This memo sets out a search among 11 crystals of space group Cm for a mean nearest-neighbour distance of 1.7946 Å within 0.0300 Å, calculating one candidate at a time with LDA in SIESTA 5.4.2.

The candidates and their known mean atomic masses are listed below.

```
candidate	mean atomic mass (u)
Al3InB2N6	25.1
TaNbW2TeSe7	110.2
Ga3AlAs4	67.0
Sb4Te5Se	120.4
In4As3P	89.4
Nb4TeSe4S3	75.9
Hg4TeSe2S	140.0
Ti2Ta2CN3	64.0
AlIn4As3N2	73.9
Ga4In2As5P	76.2
ZnCd3Se4	89.8
```

Among crystals of space group Cm, a higher mean atomic mass has generally gone with a larger mean nearest-neighbour distance in earlier results, and the search is steered accordingly. The first calculation, for Nb4TeSe4S3, yields 2.5163 Å. The value exceeds the target. We therefore moved to Al3InB2N6, whose mean atomic mass is lower at 25.1 u, and obtained 1.6587 Å. The value falls short of the target. We therefore moved to Ti2Ta2CN3, whose mean atomic mass is higher at 64.0 u, and obtained 2.0360 Å. Outcome: no match found. The guiding rule, taken together with the results so far, places the mean atomic mass of the required crystal between 25.1 u and 64.0 u. No untried candidate lies in that interval. Closest result recorded: Al3InB2N6, with 1.6587 Å.